Which crystal has a density of 3.1 g/cm³, within 0.2 g/cm³? There are 11 crystals that contain sodium to choose from. We calculate the density for one at a time, with PBE in the unnamed plane-wave code.

The mean atomic mass is known in advance for each crystal. Here are the values.

| candidate | structure | mean atomic mass (u) |
|---|---|---|
| Na4HF3 | Pmmm | 19 |
| Na3B | P6/mmm | 20 |
| Na2BrF | P4/mmm | 36 |
| NaReS2 | R-3m | 68 |
| Na7N3 | R-3m | 20 |
| NaMg2Si2 | P-3m1 | 26 |
| Na3N2 | P6/mmm | 19 |
| Na2B | R3m | 19 |
| NaYS2 | R-3m | 44 |
| Na3YbGeSe | P4mm | 66 |
| NaPtI3 | P4/mbm | 120 |

Among crystals that contain sodium, a higher mean atomic mass mostly goes with a higher density. This is known from earlier results, and it guides our choice.

The search begins with NaReS2, which gives 6.2 g/cm³.

We are too high. A crystal with a lower mean atomic mass should help. Na4HF3 has 19 u and gives 2.4 g/cm³.

The last two results define a straight line. On it, the target falls at a mean atomic mass of about 28 u. NaMg2Si2 comes closest, with 26 u, and gives 1.9 g/cm³.

The value for NaMg2Si2 went away from the target. The mean atomic mass is clearly not the only factor. The search continues. We are too low. A crystal with a higher mean atomic mass should help. NaYS2 has 44 u and gives 3.2 g/cm³.

The search ends here, since this crystal is the one we looked for.